I wanted to find which of 15 crystals that contain phosphorus has a volume per atom of 20.672 Å³, within 0.300 Å³, calculating the volume per atom for one candidate at a time with PBEsol+D3 in GPAW 26.7.0. Known mean atomic mass of the candidates:

```
candidate        mean atomic mass (u)
Ga2PN (P-4m2)                    46.1
Ga3AsP2 (Cm)                     57.7
GaBP2 (R3m)                      35.6
KCuP (P6_3/mmc)                  44.5
Ga4As3P (Pm)                     66.8
GaAlP2 (P-4m2)                   39.7
AlGa2P3 (Cm)                     43.2
GaB2PN2 (I-4m2)                  25.1
Li3P (P6_3/mmc)                  12.9
AlBPN (P-6m2)                    20.7
GaBP2 (Cm)                       35.6
AlGa3As2P2 (Cm)                  56.0
Al2GaP3 (P3m1)                   36.1
Al3AsP2 (Cm)                     36.3
Al2Ga4AsP5 (P1)                  46.9
```

Earlier results for crystals that contain phosphorus link the two properties: a higher mean atomic mass mostly means a larger volume per atom. I pick the candidate accordingly.

Starting candidate: Ga4As3P, result 22.023 Å³. To bring the value down, I picked AlGa3As2P2, with a lower mean atomic mass (56.0 u), and got 21.421 Å³. From a straight line through the last two results, the target lies at a mean atomic mass of about 42.6 u. The run for AlGa2P3, the nearest remaining candidate at 43.2 u, gave 20.301 Å³. Linear estimate: mean atomic mass of about 47.4 u. Nearest remaining candidate: Al2Ga4AsP5, 46.9 u. Result: 20.661 Å³. This crystal is the one I was looking for.